This workflow searches for the biaxial strain in the (10-10) plane that brings the effective hole mass of Sr2IBr3 (P-6m2) to 2.480 mₑ (tolerance 0.010 mₑ). Each run is an LDA calculation in Quantum ESPRESSO 7.5. Runs are possible at 0, +0.75, +1.5 and +2.25 % and at no other setting.

The search begins with a run at 0 %. The result is 2.584 mₑ.
The first run used a setting at the end of the available range, and its result was too high. Only settings on one side therefore remain, and the next to try is +1.5 %, which gives 2.483 mₑ.
This meets the target of 2.480 mₑ within the tolerance, which concludes the search.